**Adjusting biaxial strain in the (001) plane to bring SrWO4 (I4_1/a) to a target volume per atom**

For SrWO4 (I4_1/a) I look for the biaxial strain in the (001) plane that brings the volume per atom to 14.006 Å³, give or take 0.040 Å³, using r2SCAN in VASP. Runs are possible at -4.5, -3, -1.5 and 0 % only, so I have to work with those points.

Starting point: 0 %, giving 14.749 Å³. Stretching a crystal usually gives it more volume. With the current value too high, that points me to -1.5 %, and the run there gives 14.501 Å³.

The linear estimate from the last two runs is about -4.5 %. Nearest setting available: -4.5 %. Result: 14.029 Å³. This is close enough to 14.006 Å³, and the search ends.